Tuning the refractive index at 589 nm of BeO (P4_2/mnm) by share of O replaced by S

Target: a refractive index at 589 nm of 2.12 for BeO (P4_2/mnm), within 0.07. Parameter: share of O replaced by S. Method: HSE06+BSE in VASP 6.6.1. The input structures were relaxed with HSE06 prior to this work. Calculations are available only at the following settings: 0, 25, 87.5 and 100 %.

Run 1 at 100 % gives 2.34. Because the first run was made at an end setting and gave a value above the target, the search can continue on one side only. The next run uses 87.5 % and gives 2.32. The change was in the right direction but too small. A run further on, at 0 %, yields 1.71. Between 0 % and 87.5 % the result crosses the target, so 25 % is chosen next, giving 1.95. Of the available settings, 25 % and 87.5 % are neighbours whose results lie on either side of the target of 2.12, both outside the tolerance. 25 % gives the closest value, 1.95. The target would be reached at about 54 % on a straight line between the two results.